This search looked for the pressure that gave SiBi12O20 (I23) a density of 10.056 g/cm³, within 0.050 g/cm³. The density was calculated with PBEsol, using VASP. Runs were possible only at the settings 0, 3, 6 and 9 GPa, so the calculations were limited to these values.

The first setting tried was 0 GPa, and the result was 9.301 g/cm³. At this point the value was too low. From physics, pressure raises the density. Following this, 6 GPa was run next and gave 10.025 g/cm³. The result was within the tolerance, and the search ended here after two runs.